Using HSE06 in VASP, I calculated the band gap for one candidate at a time, to find which of 8 crystals of space group R3m that contain sulfur reaches 2.87 eV within 0.10 eV. The calculations used crystal structures that had previously been relaxed with PBEsol. For all candidates the mean atomic mass was already available, as follows:

```json
[
  {"candidate": "TlCdSbS", "mean atomic mass (u)": 117.7},
  {"candidate": "MgSO", "mean atomic mass (u)": 24.1},
  {"candidate": "Zn4CdS5", "mean atomic mass (u)": 53.4},
  {"candidate": "Hg5Te2Se2S", "mean atomic mass (u)": 144.8},
  {"candidate": "Mg3Hg2SeS4", "mean atomic mass (u)": 68.1},
  {"candidate": "Mg5SeS4", "mean atomic mass (u)": 32.9},
  {"candidate": "Cs4SnTeS3", "mean atomic mass (u)": 97.1},
  {"candidate": "Cd4Hg4Te3Se4S", "mean atomic mass (u)": 123.9}
]
```

In earlier results for crystals of space group R3m that contain sulfur, the mean atomic masses and band gaps mostly move in opposite directions, a higher mean atomic mass going with a smaller band gap. I used this when choosing among the candidates.

The first calculation, for Cd4Hg4Te3Se4S, gave 0.28 eV.

This value is too low. A lower mean atomic mass was called for, so I chose Zn4CdS5, at 53.4 u, which gave 2.81 eV.

This is the crystal sought. The search took two runs in total.